The task is to find which of 14 crystals that contain magnesium has a minimum direct gap of 2.58 eV, within 0.20 eV. The minimum direct gap is calculated for one candidate at a time with PBE0@PBE in GPAW. All structures were first relaxed with r2SCAN and then used as they were. We already have the mean atomic mass for all candidates, as listed here.

| candidate | structure | mean atomic mass (u) |
|---|---|---|
| LaYMgO4 | Aem2 | 45.16 |
| MgZn2Cd3O6 | P31m | 49.02 |
| Mg2Si | antifluorite | 25.56 |
| MgCdGeSnO6 | R3 | 42.40 |
| MgSnTeSe | P3m1 | 87.40 |
| MgPbTeSe | P3m1 | 109.52 |
| KMgP | P4/nmm | 31.46 |
| MgZnO2 | R-3m | 30.42 |
| MgZnO2 | Cm | 30.42 |
| BaMgCl2F2 | Cm | 45.09 |
| Mg3Zn2CdSe6 | P3m1 | 65.83 |
| MgCdHgTe3 | P3m1 | 120.02 |
| KMgSb | P4/nmm | 61.72 |
| Mg2In2O5 | P6_3/mmc | 39.80 |

The search is guided by a trend seen in earlier results for crystals that contain magnesium. Those with a higher mean atomic mass mostly have a smaller minimum direct gap.

1. We start with MgZnO2 (Cm), which gives 4.39 eV.
2. That is too high, so the next candidate has a higher mean atomic mass: KMgSb, with 61.72 u. It gives 2.58 eV.

Since this matches 2.58 eV within the tolerance, the search ends with this crystal.